Screening of crystals of space group R3m that contain carbon for formation energy

The search seeks, among 13 crystals of space group R3m that contain carbon, one with a formation energy of -0.556 eV/atom to within 0.060 eV/atom, calculating each candidate in turn with PET-OMat-S in UPET.

The volume per atom of each candidate, known from earlier calculations, is listed below.

```
candidate  volume per atom (Å³)
BaHfCCl                   21.04
Ge3Sn3C2                  20.46
Hf6NbC4N3                 12.08
Ti3CN                     11.72
HfNbW2C3                  12.38
ZrAlSiC                   14.82
CdSiTeC                   22.81
Si3Ge3SnC                 20.07
HfTi3C3N                  10.66
TiSi4C5                   11.05
Ti2AlC                    13.98
TaVMoC2                   11.56
Nb2AlC                    14.78
```

The choice is guided by earlier results for crystals of space group R3m that contain carbon, in which the formation energy is mostly higher where the volume per atom is larger. The first candidate, Hf6NbC4N3, gives a formation energy of -1.260 eV/atom. Too low, so the search turns to a larger volume per atom, choosing ZrAlSiC (14.82 Å³), which gives -0.253 eV/atom. The last two results, joined by a straight line, point to a volume per atom near 14.00 Å³. Among those left, Ti2AlC at 13.98 Å³ is closest, and it gives -0.716 eV/atom. From the last two results, a linear estimate gives a volume per atom of about 14.27 Å³. The closest candidate left is Nb2AlC (14.78 Å³), which gives -0.525 eV/atom. This crystal is therefore the one sought, and the search ends.